**Using the thickness of a film with (10-10) faces to bring the mean nearest-neighbour distance of CdSe (wurtzite) to a wanted value**

Problem: at which thickness of a film with (10-10) faces does the mean nearest-neighbour distance of CdSe (wurtzite) reach 2.6034 Å, within 0.0020 Å? We answer this with PBEsol calculations in the unnamed code. Calculations are available only at the following settings: 7.4, 11.2, 14.9 and 18.6 Å.

At 7.4 Å, the first result is 2.5660 Å. Here the first result is too low, and it came from an extreme setting. That leaves settings on one side only. Taking 11.2 Å next, we obtain 2.5846 Å. Moving further in the same direction, to 18.6 Å, we obtain 2.6031 Å. That value lies close enough to the target of 2.6034 Å, and the search stops after three runs.